Goal: a density of states near the Fermi level of 0.364 states/eV per atom (tolerance 0.040 states/eV per atom) among 13 crystals that contain scandium. Method: PBE in CP2K, one candidate per run. The crystal structures were relaxed beforehand with PBEsol. The table below lists the mean atomic mass of each candidate, which was already known.

```
candidate           mean atomic mass (u)
ScTaGa2 (Pmm2)                     91.34
ScTaGeO (P-6m2)                    78.63
ScTi3N4 (Cmmm)                     30.57
LuMgScGe2 (Cmmm)                   77.90
Sc2AlAs3 (P-6m2)                   56.94
LuScPCl (R3m)                      71.59
ScVCd (I4mm)                       69.44
La2Sc2SiSn (I4mm)                  85.75
Li2ScAg2 (C2/m)                    54.92
ScGa4Mo2 (I4/mmm)                  73.68
Y2ScNb (Pmm2)                      78.92
ScTi3O4 (Cmmm)                     31.57
ScAlGa2O6 (P4/mmm)                 30.74
```

Earlier results for crystals that contain scandium link the two properties: a higher mean atomic mass mostly means a higher density of states near the Fermi level. I pick the candidate accordingly.

1. I started with ScTaGa2 and obtained 0.701 states/eV per atom.
2. To bring the value down, I picked ScVCd, with a lower mean atomic mass (69.44 u), and got 0.769 states/eV per atom.
3. For ScVCd the value moved the wrong way, so the mean atomic mass is only a rough guide. The search continued. Since the value exceeds the target, I took Li2ScAg2, whose mean atomic mass is lower at 54.92 u. The result was 0.452 states/eV per atom.
4. Since the value exceeds the target, I took ScTi3O4, whose mean atomic mass is lower at 31.57 u. The result was 0.538 states/eV per atom.
5. Contrary to the rule of thumb, ScTi3O4 lies further from the target. The mean atomic mass is evidently not all that counts, and I went on with further candidates. Since the value exceeds the target, I took ScTi3N4, whose mean atomic mass is lower at 30.57 u. The result was 0.378 states/eV per atom.

That matches the target of 0.364 states/eV per atom within the tolerance, so this is the crystal I was after.